Ca4CI4 (I4/mmm): density against pressure

Which pressure gives Ca4CI4 (I4/mmm) a density of 4.35 g/cm³, within 0.02 g/cm³? This is found by calculation, with PBE in SIESTA. The available settings are 0, 1.5, 3 and 4.5 GPa, and no others.

The search begins at 0 GPa, which gives 4.17 g/cm³. So far the result is too low. It is known that pressure raises the density. The search therefore moves to 1.5 GPa, which gives 4.34 g/cm³. That meets the target: at 1.5 GPa the value is 4.34 g/cm³, against 4.35 g/cm³, after two runs.